Goal: among 8 crystals with the zinc-blende structure, one with a bulk modulus of 77.3 GPa, within 5.0 GPa. The bulk modulus is calculated per candidate with rSCAN in VASP 6.6.1.

For each candidate the mean nearest-neighbour distance is already known from previous calculations, as shown below.

| candidate | mean nearest-neighbour distance (Å) |
|---|---|
| GaAs | 2.45 |
| TiC | 2.04 |
| ZrC | 2.20 |
| SiGe | 2.41 |
| GaSb | 2.66 |
| SiC | 1.88 |
| InAs | 2.65 |
| SnC | 2.18 |

The search is guided by earlier results for crystals with the zinc-blende structure: where the mean nearest-neighbour distance is larger, the bulk modulus is mostly lower. The first candidate is SiC. Its bulk modulus comes out as 227.8 GPa. The result exceeds the target. We pick a crystal with a larger mean nearest-neighbour distance, GaAs at 2.45 Å, and obtain 75.2 GPa. With this result the target of 77.3 GPa is met, and the search among the crystals is complete.